Na2HgO2 (I4/mmm): determination of the biaxial strain in the (001) plane that yields a target electronic permittivity

For Na2HgO2 (I4/mmm), the biaxial strain in the (001) plane is varied until the electronic permittivity comes within 0.005 of 3.609, with each setting calculated in VASP 6.6.1 at the PBE level. The available settings are limited to 0, +0.8, +1.6 and +2.4 %, and no runs are possible at other values.

A first calculation at +0.8 % yields 3.579. With the value too low and the direction unknown, the next run is placed at 0 %, where 3.612 is found.

This result is accepted as within the tolerance, and the search is concluded. An exact value of 3.609 is expected at roughly +0.073 %, as estimated by interpolation between runs.